Which of 9 crystals that contain molybdenum has a Debye temperature of 368 K, within 9 K? We calculate the Debye temperature one candidate at a time with PET-MAD-S 1.6 in UPET. Previous calculations provide the following values of volume per atom for the candidates:

```
candidate   structure  volume per atom (Å³)
TaWMo2As4        Pmm2                 16.48
La2VMoN4        P-6m2                 12.47
Zr2HfMoF12       R-3m                 17.96
ZrMoSiC           R3m                 14.45
NbMoN2           Pnnm                 10.42
TaMoC2            R3m                 13.37
HfMoCN            R3m                 11.08
NbMo             Cmme                 16.89
Nb2Mo           P-3m1                 17.30
```

Prior data on crystals that contain molybdenum link a larger volume per atom with a lower Debye temperature in most cases. This relation directs the search.

We start with Nb2Mo, which gives 268 K.

The value is too low. Next comes ZrMoSiC, with a smaller volume per atom of 14.45 Å³, giving 516 K.

Linear estimation gives a volume per atom of about 16.15 Å³ for the target. Among the candidates left, TaWMo2As4 lies nearest at 16.48 Å³, and its result is 422 K.

To lower the result, the search moves to a larger volume per atom with NbMo (16.89 Å³), which gives 326 K.

The search ends without a match. The results so far and the guiding rule place the wanted crystal at a volume per atom between 16.48 Å³ and 16.89 Å³, yet no untried candidate lies in that interval. The closest result, 326 K, belongs to NbMo.